**Search over biaxial strain in the (0001) plane for a chosen mean nearest-neighbour distance of ReMo3Se4S4 (P3m1)**

Using PBE+D3(BJ) in GPAW 26.7.0, I search for the biaxial strain in the (0001) plane that gives ReMo3Se4S4 (P3m1) a mean nearest-neighbour distance of 2.435 Å, with a tolerance of 0.001 Å. In this workflow I am limited to the settings -1, 0, +1 and +2 %.

The first run, at 0 %, gives 2.440 Å. So far the result has been too high. Stretching a crystal usually moves its atoms apart, which is why I chose −1 % for the next run. The result was 2.435 Å. The search is complete after two runs, as the result falls within the tolerance.